Calculations with MACE-MPA-0 in MACE are used to locate the pressure at which the density of HfSi2GeO8 (P3m1) equals 2.935 g/cm³ to within 0.007 g/cm³. Runs are available only at 0, 1.5, 3 and 4.5 GPa.

A first calculation at 0 GPa yields 2.838 g/cm³. Because pressure raises the density, a value that is too low calls for a move toward 3 GPa. That run gives 2.914 g/cm³. A linear estimate from the last two runs puts the target near 3.8 GPa. The closest setting available is 4.5 GPa, and it yields 2.950 g/cm³. Neither 3 GPa nor 4.5 GPa gives a result within the tolerance, although the target of 2.935 g/cm³ falls between them. These are neighbouring settings, so no other choice remains. The closest result is 2.950 g/cm³, for 4.5 GPa, and a straight line between the two points reaches the target at about 3.9 GPa.

The runs described above are summarized below in chronological order.

```
pressure (GPa)  density (g/cm³)
0                         2.838
3                         2.914
4.5                       2.950
```